**Screening crystals with the cubic perovskite structure that contain iodine for a chosen band gap**

The aim was to find, among 8 crystals with the cubic perovskite structure that contain iodine, one whose band gap is 0.68 eV to within 0.10 eV. I used TPSS in VASP 6.6.1 and calculated one candidate at a time. The following table shows, for every candidate, the mean nearest-neighbour distance known from earlier calculations.

| candidate | mean nearest-neighbour distance (Å) |
|---|---|
| RbGeI3 | 3.202 |
| KGeI3 | 3.189 |
| CsSnI3 | 3.410 |
| NaGeI3 | 3.164 |
| TlGeI3 | 3.158 |
| CsPbI3 | 3.465 |
| CsSrI3 | 3.517 |
| CsBaI3 | 3.690 |

For crystals with the cubic perovskite structure that contain iodine, earlier results indicate that a larger mean nearest-neighbour distance mostly goes with a larger band gap, and I chose the candidates with this in mind.

A first run for CsBaI3 gives 3.95 eV. Since the result is too high, the next candidate has a smaller mean nearest-neighbour distance. I chose RbGeI3 (3.202 Å), which gives 0.61 eV. This is the crystal sought, with a value that matches 0.68 eV within the tolerance.